The transverse speed of sound of crystals that contain arsenic: locating a chosen value

Here 12 crystals that contain arsenic are searched for a transverse speed of sound of 3.894 km/s, within 0.050 km/s, with one candidate at a time calculated by PBE in the unnamed plane-wave code.

The volume per atom of each candidate is known from earlier calculations and is listed below.

```
candidate,structure,volume per atom (Å³)
GaInAsN,I2_12_12_1,19.4
K4Na2Al2As3P,Cm,27.4
Al2Ga2AsP3,Fmm2,21.5
Al3In3Sb2As3P,P31m,28.0
In2AsP,P-4m2,28.0
Al3GaSbAs2P,Cm,24.4
GaAlAs2,P-4m2,23.6
OsAs2,Pnnm,17.4
FeAs2,Pnnm,15.3
InBAsP,P-4m2,19.4
Ga6SbAs2P3,C2,23.2
Ga5InAs3P3,P31m,23.1
```

For crystals that contain arsenic, earlier results indicate that the transverse speed of sound is mostly lower where the volume per atom is larger. The search uses this as a guide.

The first candidate is OsAs2, and its transverse speed of sound comes out as 3.318 km/s. That is too low, so a crystal with a smaller volume per atom comes next: FeAs2, whose volume per atom is 15.3 Å³. It gives 3.892 km/s. The crystal thus meets the target within the tolerance, and the search ended.